### Target band gap of SiGe (wurtzite) by varying the thickness of a hydrogen-capped film with (10-10) faces

Using VASP and r2SCAN, we sought the thickness of a hydrogen-capped film with (10-10) faces at which the band gap of SiGe (wurtzite) comes to 1.30 eV, with a tolerance of 0.02 eV. The calculations are limited to 6.8, 10.2, 13.6 and 16.9 Å.

Starting at 16.9 Å, we obtain 0.85 eV. With the first run at an extreme setting and its value too low, the search can only continue to one side. 13.6 Å gives 0.93 eV. Right direction, too short a step. Going on to 10.2 Å gives 1.05 eV. Continuing in the same direction to 6.8 Å gives 1.29 eV, since the last step was not enough. This lies close enough to the target of 1.30 eV, and the search is complete after four runs.